To find the biaxial strain in the (100) plane that brings the volume per atom of WMoO6 (P4cc) to 13.139 Å³ (tolerance 0.020 Å³), we ran a series of PBEsol calculations in VASP. Within this study, runs can be made at -1.5, -1, -0.5 and 0 % and at no other setting.

At -0.5 %, the initial calculation yields 13.351 Å³.

At this stage the result was too high. It is known that stretching a crystal usually gives it more volume, so -1.5 % was chosen next, giving 13.126 Å³. The result agrees with the target of 13.139 Å³ within the tolerance, so the search stopped here.